The search concerned La2Al6AuPt (Cm): at which pressure would its lattice parameter c be 8.63 Å, within 0.01 Å? It was carried out with SevenNet-0 in SevenNet. No settings other than 0, 1, 2 and 4 GPa could be used for the runs.

A first run was made at 0 GPa. It gave 8.79 Å. The current result was too high. As pressure usually shortens the lattice parameters, the setting was moved to 1 GPa, where the value came out at 8.75 Å. A straight line through the last two runs reached the target at about 4.0 GPa. The nearest available setting was 4 GPa, which gave 8.63 Å. This result met the target of 8.63 Å within the tolerance, which ended the search after three runs.